For TiNiSi (Pnma), we look for the pressure at which the lattice parameter b equals 3.619 Å within 0.003 Å. Each run uses PET-MAD-S 1.6 in UPET. Our calculations admit no settings other than 0, 3, 6 and 9 GPa.

We begin at 0 GPa and obtain 3.661 Å. So far the value is too high. Given that pressure usually shortens the lattice parameters, the search turns to 3 GPa, where the calculation yields 3.640 Å. Drawing a straight line through the last two results, we expect the target at about 6.0 GPa. The nearest setting we can use is 6 GPa, which yields 3.620 Å. The result is close enough to the target of 3.619 Å, so no further run is needed.